Calculations with r2SCAN+D3(BJ) in VASP 6.6.1 determine the number of layers at which the band gap of As2Te3 (C2/m) comes to 0.793 eV, within 0.020 eV. Geometries come from a prior relaxation with PBE+D3(BJ). Settings other than 1, 2, 3 and 4 layers are not available.

The first run, at 2 layers, gives 0.663 eV.

The result falls short of the target, and one run cannot show the way, so a run at 1 layer follows. It yields 0.795 eV.

This meets the target within the tolerance, and no further runs are needed.